## Tuning the maximum atomic spin moment of Ba2MnMoO6 (Fm-3m) by adjusting the biaxial strain in the (001) plane

We want to find the biaxial strain in the (001) plane at which Ba2MnMoO6 (Fm-3m) has a maximum atomic spin moment of 3.589 μB, allowing a tolerance of 0.020 μB. The calculations use PBEsol in VASP 6.6.1. Only the settings 0, +1.5, +3 and +4.5 % were available for the runs.

The initial setting is +4.5 %, and it gives 3.900 μB.
The starting setting was at one end of the range, and the value it produced is too high. This leaves only settings on one side to try. We therefore continue with +1.5 %, which yields 3.594 μB.
The result is close enough to the target of 3.589 μB, and the search stops after two runs.